A search was made for the number of layers at which the band gap of Ge2SeS (P2_1/m) equals 1.228 eV to within 0.010 eV, using WC as implemented in GPAW. The atomic positions and cell shapes had been optimized beforehand with rev-vdW-DF2. Only the settings 1, 2, 3 and 4 layers can be examined, as the runs are restricted to these values.

At 3 layers, the initial run yields 1.049 eV. Since the value falls short of the target and one run gives no indication of direction, the next calculation is placed at 4 layers, yielding 1.012 eV. The value moved away from the target, and the search therefore turns to 1 layer, on the opposite side, yielding 1.232 eV. That result falls within the tolerance, which brought the search to an end.